**Search for a wanted bulk modulus among crystals of two elements**

Among 8 crystals of two elements, the task is to find one with a bulk modulus of 172.74 GPa, within 6.00 GPa. The bulk modulus is calculated with SevenNet-l3i5+D3(BJ) in SevenNet, one candidate at a time.

The following table gives the formation energy of the candidates, based on earlier calculations.

```
candidate    structure  formation energy (eV/atom)
ZnS             P6_3mc                     -0.8750
ZrO2          P4_2/nmc                     -3.3781
Bi2Te3            R-3m                     -0.2500
ZnO          rock salt                     -1.3542
SrTe         rock salt                     -1.7746
InAs       zinc blende                     -0.1700
ZnO           P4_2/mnm                     -1.4141
HfO2            rutile                     -3.5859
```

In earlier results for crystals of two elements, the formation energy and the bulk modulus mostly move in opposite directions, so that a higher formation energy tends to mean a lower bulk modulus. The candidates are picked with this in mind.

Starting with InAs, the calculated bulk modulus is 54.79 GPa. The result is below the target. We therefore move to a crystal with a lower formation energy, namely SrTe (-1.7746 eV/atom), which gives 37.48 GPa. With SrTe, the value moved away from the target despite the rule of thumb, so the formation energy is not the whole story. The search carries on from here. Since the value is too low, the next choice is HfO2, with a lower formation energy of -3.5859 eV/atom. The result is 221.31 GPa. A straight line through the last two results puts the target at a formation energy of about -3.1073 eV/atom. Of the candidates left, ZrO2 comes nearest, at -3.3781 eV/atom, and it gives 171.38 GPa. The result lies within the tolerance, which makes this the crystal the search set out to find.